The question is at which biaxial strain in the plane normal to [111] the pressure of CdSe (zinc blende) reaches 0.5 GPa, within 0.2 GPa. We answer it with PBEsol calculations in the unnamed code. We can only run the calculation at a fixed set of settings, namely -2.5, -1.67, -0.42 and +0.83 %.

So first we try −1.67 %. That gives 1.0 GPa. The current value is too high. It is known that stretching a crystal lowers the pressure in it. Following that, the next setting is −0.42 %, with a result of 0.2 GPa. The search stops with no setting found. The two neighbours −1.67 % and −0.42 % bracket the target, 0.5 GPa, but both results are outside the tolerance. We report −0.42 % as the closest, at 0.2 GPa, and note that a straight line between the two results reaches the target at about −0.89 %.